The aim is to identify, among 10 crystals that contain tellurium, one whose minimum direct gap equals 0.420 eV within 0.060 eV. Each candidate is calculated separately in CP2K using PBE. The crystal structures had been relaxed with PBEsol before these calculations were performed. Each candidate is listed below with its previously known mean atomic mass.

| candidate | mean atomic mass (u) |
|---|---|
| YAgTe2 (P-42_1m) | 113.0 |
| Ge5Te2Se2S (Cm) | 80.8 |
| Y3AgTeSeS3 (P-6) | 75.3 |
| MgZnTe2 (R3m) | 86.2 |
| CdPb3Te4 (C2/m) | 155.6 |
| In6TeO12 (R-3) | 53.1 |
| Pb5Te4Se (I4/mmm) | 162.5 |
| Pb3Te2Se (P-3m1) | 159.3 |
| KFeTe2 (C2/c) | 87.5 |
| Sr2TeO5 (C2/c) | 47.9 |

Previous results for crystals that contain tellurium suggest that the minimum direct gap is mostly smaller when the mean atomic mass is higher, and the candidates are chosen accordingly.

The first candidate is CdPb3Te4, whose minimum direct gap comes out as 1.047 eV. That is too high, so the next candidate has a higher mean atomic mass: Pb5Te4Se, at 162.5 u. It gives 0.250 eV. A linear estimate from the two most recent results places the target near a mean atomic mass of 161.0 u. The closest remaining candidate is Pb3Te2Se (159.3 u), which yields 0.403 eV. With this result inside the tolerance, the crystal sought has been found after three runs.